### Which of the crystals of four elements has the wanted effective hole mass

Here is how I searched 11 crystals of four elements for an effective hole mass of 0.715 mₑ, within 0.060 mₑ. The runs used PBE+D3(BJ) in the unnamed code, one candidate at a time. Here is the band gap of each candidate from earlier calculations.

<table>
<tr><th>candidate</th><th>band gap (eV)</th></tr>
<tr><td>In3TeSeS (Cm)</td><td>0.384</td></tr>
<tr><td>W2MoSeS5 (Cm)</td><td>0.845</td></tr>
<tr><td>CdMoTeO6 (P-42_1m)</td><td>3.088</td></tr>
<tr><td>Nb2Se3SBr4 (Cm)</td><td>0.801</td></tr>
<tr><td>Ga3InSe2S2 (P3m1)</td><td>0.943</td></tr>
<tr><td>ZrPtSe2S2 (P2/m)</td><td>0.373</td></tr>
<tr><td>CdHgH3F (Amm2)</td><td>1.234</td></tr>
<tr><td>ZrHf2PtS8 (P-1)</td><td>0.499</td></tr>
<tr><td>WMo3Se2S6 (Pm)</td><td>0.747</td></tr>
<tr><td>LiH3CS3 (Pna2_1)</td><td>2.410</td></tr>
<tr><td>WMoSe3S (Pmn2_1)</td><td>0.771</td></tr>
</table>

Earlier results for crystals of four elements show that those with a larger band gap mostly have a larger effective hole mass. I used that to pick the next candidate.

I started with LiH3CS3, which gave 2.568 mₑ.

The result was above the target. So I went to a smaller band gap and chose ZrPtSe2S2 (0.373 eV). That gave 0.480 mₑ.

A straight line through the two latest results hits the target at a band gap of about 0.602 eV. The best match left is ZrHf2PtS8, at 0.499 eV, and it gave 0.622 mₑ.

The value was too low, so the next candidate needed a larger band gap. WMoSe3S has 0.771 eV. Its result was 0.865 mₑ.

From the last two results, a linear estimate suggests a band gap of about 0.603 eV. So I ran WMo3Se2S6, whose band gap of 0.747 eV is closest. That gave 0.751 mₑ.

That matches 0.715 mₑ within the tolerance. This is the one. It took five runs.